Calculations with SevenNet-0+D3(BJ), run in SevenNet 0.13.0, are used here to find which of 13 crystals that contain gallium has a mean nearest-neighbour distance of 2.587 Å, within a tolerance of 0.020 Å, testing one candidate at a time. We already know the mean atomic mass of all candidates. The table lists it.

<table>
<tr><th>candidate</th><th>structure</th><th>mean atomic mass (u)</th></tr>
<tr><td>Ga3AlAs4</td><td>P-43m</td><td>66.98</td></tr>
<tr><td>GaInN2</td><td>R3m</td><td>53.14</td></tr>
<tr><td>Al2GaInO6</td><td>P-6m2</td><td>33.45</td></tr>
<tr><td>AlGaS3</td><td>Cm</td><td>38.58</td></tr>
<tr><td>TaNbGa2O8</td><td>Cm</td><td>45.11</td></tr>
<tr><td>GaIn3Se4</td><td>Cm</td><td>91.26</td></tr>
<tr><td>GaAs</td><td>wurtzite</td><td>72.32</td></tr>
<tr><td>Ga5Sb4As</td><td>Imm2</td><td>91.06</td></tr>
<tr><td>Ga7InS8</td><td>P3m1</td><td>53.71</td></tr>
<tr><td>AlGa3In2P6</td><td>P3m1</td><td>54.30</td></tr>
<tr><td>La4GaAgO8</td><td>C2/m</td><td>61.52</td></tr>
<tr><td>GaInO3</td><td>Cm</td><td>46.51</td></tr>
<tr><td>Ga3InAs4</td><td>Cm</td><td>77.96</td></tr>
</table>

In earlier results for crystals that contain gallium, the mean atomic mass and the mean nearest-neighbour distance have mostly risen together, so that a higher mean atomic mass meant a larger mean nearest-neighbour distance. The search follows this trend.

Starting with AlGaS3, we find a mean nearest-neighbour distance of 2.295 Å.

Since the value falls short, the search moves to La4GaAgO8, whose mean atomic mass of 61.52 u is higher. It gives 2.125 Å.

Against expectation, the result for La4GaAgO8 is further from the target than before. The mean atomic mass is only part of the story, and the search proceeds. To bring the value up toward the target, we take Ga5Sb4As, with a higher mean atomic mass of 91.06 u. Its result is 2.576 Å.

The value now falls within the accepted range around the target, so this is the crystal the search was after.